For KI (rock salt), the bulk modulus should reach 13.4 GPa, within 0.5 GPa. The task is to find the share of K replaced by Li at which this happens. Each run is a PBEsol calculation in VASP. The calculations can only be done at 0, 25, 50, 75 and 100 %.

The search begins at 50 %. Here the result is 15.5 GPa. So far the value is too high. A single run cannot show the direction. The next run is at 75 %. It gives 18.3 GPa. A straight line through the last two runs reaches the target at about 31 %. The nearest available setting is 25 %. It gives 13.6 GPa. This result is within the tolerance of the target. The search ends here.